Using PBEsol in FLEUR, the band gap of 13 crystals that contain fluorine is calculated one at a time until one comes to 4.07 eV, within 0.30 eV. The relaxation of the structures was done separately, with r2SCAN, before these calculations.

Here are the candidates with their mean atomic masses, which are known in advance:

| candidate | structure | mean atomic mass (u) |
|---|---|---|
| ScOF | P2_1/c | 26.7 |
| LaOF | R-3m | 58.0 |
| CsF | rock salt | 76.0 |
| NaPF6 | Fm-3m | 21.0 |
| CaSiF6 | Fm-3m | 22.8 |
| CsAgF3 | I4/mcm | 59.6 |
| CuBiF4 | R-3m | 58.1 |
| TiZnF6 | R-3 | 28.4 |
| Ba2CdSe2F2 | P-4m2 | 83.3 |
| Na3InF6 | Fm-3m | 29.8 |
| Rb2KAlF6 | Fm-3m | 35.1 |
| ZrZnF6 | R-3 | 33.8 |
| Ba2NF | R-3m | 76.9 |

Among crystals that contain fluorine, a higher mean atomic mass has mostly gone with a smaller band gap in earlier results. That helped decide which candidate to try.

Starting with Rb2KAlF6, the result was 6.61 eV. That is too high, so the next candidate has a higher mean atomic mass: LaOF, with 58.0 u. It gave 4.17 eV. That matches the target of 4.07 eV within the tolerance, so this is the crystal I was looking for. It took two runs to find it.